Calculations with LDA in VASP were used to find which of 16 crystals of three elements has a density of 11.47 g/cm³, within 0.30 g/cm³. We calculated one candidate at a time. The candidates and their known mean atomic mass are listed below.

```
candidate	structure	mean atomic mass (u)
Ti2GaP3	P-6m2	43.06
TaNbBi2	Imm2	172.95
CuAsN2	I-42d	41.62
In3Ni2Cu	Cmmm	87.57
MgSnO3	P4mm	38.20
ZrHf4N5	Immm	87.52
Nb3Cr2N5	P-6m2	45.27
B3PN2	Imm2	15.24
Ga4AsN3	P3m1	49.48
NbNi4Ge3	Pm	68.20
GeSb2S4	I-4m2	63.48
NaNbO3	Pnma	32.78
NbVS4	P-6m2	45.35
CsYTe2	R-3m	119.25
TaW3Si5	Cm	96.99
Al3Cu2Rh	P4/mmm	51.82
```

Earlier results for crystals of three elements show that those with a higher mean atomic mass mostly have a higher density. This trend guides the choice of candidates.

1. NbNi4Ge3 was calculated first and gave a density of 8.90 g/cm³.
2. The last result fell short of the target. We therefore moved to a higher mean atomic mass and calculated TaW3Si5 (96.99 u), obtaining 11.38 g/cm³.

It is therefore the crystal that was looked for. The search required two runs.